For WMoO6 (P4/mmm), the pressure is sought at which the density comes to 5.804 g/cm³, with a tolerance of 0.010 g/cm³. The runs are PBEsol calculations performed in VASP. Calculations can be carried out only at 0, 2.5, 5 and 10 GPa.

A first calculation at 0 GPa gives 5.689 g/cm³. The current value is too low. It is known that pressure raises the density. The search therefore moves to 2.5 GPa, which yields 5.748 g/cm³. From a linear estimate based on the last two runs, the target lies at about 4.9 GPa. The next run is therefore made at 5 GPa, the nearest available setting, and gives 5.805 g/cm³. The result is within the tolerance, so the search is complete after three runs.